## Finding the biaxial strain in the (0001) plane that gives ZnGeN2 (P3m1) a chosen mean nearest-neighbour distance

This section determines the biaxial strain in the (0001) plane that brings the mean nearest-neighbour distance of ZnGeN2 (P3m1) to 1.9152 Å within 0.0009 Å. The calculations use LAK in VASP. The calculations cover only the settings 0, +0.75, +1.5 and +2.25 %.

The first run, at 0 %, gives 1.8969 Å. So far the value is too low. Given that stretching a crystal usually moves its atoms apart, the search turns to +0.75 %, where the calculation yields 1.9031 Å. From a linear estimate through the last two points, the target lies at about +2.21 %. At +2.25 %, the closest available setting, the calculation gives 1.9152 Å. Here the result reaches the target of 1.9152 Å within the tolerance, and the search ends.

The following table lists every run described above, in the order in which it was made.

```
strain (%),mean nearest-neighbour distance (Å)
0,1.8969
0.75,1.9031
2.25,1.9152
```